At which biaxial strain in the (010) plane does the mean nearest-neighbour distance of Si3SnO8 (Immm) come to 1.7862 Å, to within 0.0030 Å? Calculations with PBEsol in Quantum ESPRESSO are used to answer this. Calculations are available only at the following settings: -3, -1.5, 0, +1.5 and +3 %.

The first run, at 0 %, gives 1.8026 Å. So far the result is too high. It is known that stretching a crystal usually moves its atoms apart. The search therefore moves to -3 %, which yields 1.7723 Å. The straight line defined by the last two runs meets the target at approximately -1.6 %. The next run is therefore made at -1.5 %, the nearest available setting, giving 1.7875 Å. The result is within the tolerance, so no further run is needed. In total, three runs were made.